## Biaxial strain in the (001) plane as a control parameter for the in-plane stress of Ni2Pt2SiGe3 (Pm)

At which biaxial strain in the (001) plane does the in-plane stress of Ni2Pt2SiGe3 (Pm) reach -3.6 GPa, within 0.6 GPa? This section answers the question with PET-OMat-S calculations in UPET 0.3.1. Calculations are available only at -3, -1.5, +1.5 and +3 %.

A first calculation at +3 % yields 5.2 GPa. So far the value is too high. It is known that more stretching needs more tensile stress. The next run accordingly used -1.5 % and obtained -3.2 GPa. The run at -1.5 % gives -3.2 GPa, which meets the target of -3.6 GPa. The search took two runs.